### The minimum direct gap of crystals with the cubic perovskite structure and the search for a target value

Goal: a minimum direct gap of 8.037 eV ± 0.100 eV among 9 crystals with the cubic perovskite structure. Candidates are calculated one by one (r2SCAN+D3(BJ), VASP 6.6.1). The mean atomic mass, already known, is listed for each candidate:

<table>
<tr><th>candidate</th><th>mean atomic mass (u)</th></tr>
<tr><td>RbSnCl3</td><td>62.11</td></tr>
<tr><td>RbPbCl3</td><td>79.80</td></tr>
<tr><td>CsPbCl3</td><td>89.29</td></tr>
<tr><td>CsCdF3</td><td>60.46</td></tr>
<tr><td>CsCaF3</td><td>46.00</td></tr>
<tr><td>CsCdCl3</td><td>70.33</td></tr>
<tr><td>CsPbI3</td><td>144.16</td></tr>
<tr><td>CsPbF3</td><td>79.42</td></tr>
<tr><td>CsPbBr3</td><td>115.96</td></tr>
</table>

In earlier results for crystals with the cubic perovskite structure, mean atomic masses and minimum direct gaps mostly move in opposite directions, a higher mean atomic mass going with a smaller minimum direct gap. This guides the choice.

For CsCdCl3, tried first, the minimum direct gap comes out at 3.036 eV. The result is too low. CsCaF3, with the lower mean atomic mass of 46.00 u, follows and gives 8.078 eV. So this crystal is the one sought.